Target for this search: a volume per atom of 15.4 Å³ for LiLa4AuO8 (Cmmm), within 0.1 Å³, set by choosing the strain along [001] under uniaxial stress. The runs are done with PET-OMat-S in UPET. For now, the runs are limited to the settings 0, +1.5, +3 and +4.5 %.

A first run at 0 % comes out at 14.9 Å³. So far the result is too low. It is known that stretching a crystal usually gives it more volume. Following this, the search moves to +1.5 % and obtains 15.1 Å³. Not far enough yet. Continuing in the same direction to +3 % gives 15.2 Å³. Next comes +4.5 %, further along the same direction, because the last step was too small. The result is 15.4 Å³. That is close enough to 15.4 Å³, and the search stops after four runs.